Screening of films with (100) faces that contain fluorine for a target electron affinity

This section describes a search among 11 films with (100) faces that contain fluorine for an electron affinity of 0.80 eV (tolerance 0.09 eV). Candidates were calculated sequentially with r2SCAN in VASP.

Earlier calculations provide the band gap for every candidate. These values are collected in the following table.

| candidate | crystal structure | film | band gap (eV) |
|---|---|---|---|
| BaClF(100) | P4/nmm | 10.9 Å | 5.66 |
| KHF2(100) | I4/mcm | 14.0 Å | 7.82 |
| BaCdSbF(100) | P4/nmm | 6.8 Å | 0.65 |
| YOF(100) | P4/nmm | 3.8 Å | 4.75 |
| BaSrF4(100) | P4/nmm | 4.2 Å | 6.60 |
| NaBF4(100) | Cmcm | 6.8 Å | 8.98 |
| CaZnBiF(100) | P4/nmm | 8.4 Å | 0.36 |
| SrBrF(100) | P4/nmm | 10.4 Å | 4.93 |
| SrZnAsF(100) | P4/nmm | 4.1 Å | 1.29 |
| SrAgSF(100) | P4/nmm | 4.0 Å | 1.58 |
| BaCdAsF(100) | P4/nmm | 6.6 Å | 0.90 |

Earlier results for films with (100) faces that contain fluorine show that those with a larger band gap mostly have a smaller electron affinity, and this trend was used to guide the choice of candidates.

The calculation for SrZnAsF(100), the first candidate, gives 2.95 eV.

Since the result is too high, a candidate with a larger band gap was selected, namely KHF2(100) (7.82 eV), which gives 0.85 eV.

This is the crystal sought, identified after two runs.